At what biaxial strain in the (001) plane does the mean nearest-neighbour distance of Zr2NiP (P2_1/m) reach 2.517 Å, within 0.001 Å? Calculations with PBE in VASP answer this. For this search, the available settings are 0, +0.8, +1.6 and +2.4 %. Values in between cannot be calculated.

At 0 %, the first run gives 2.504 Å. Our value is too low. Because stretching a crystal usually moves its atoms apart, the search moves toward +0.8 %. That run gives 2.511 Å.

A straight line through the last two runs reaches the target near +1.49 %. The closest available setting is +1.6 %. It gives 2.517 Å. It meets the tolerance. In total the search took three runs.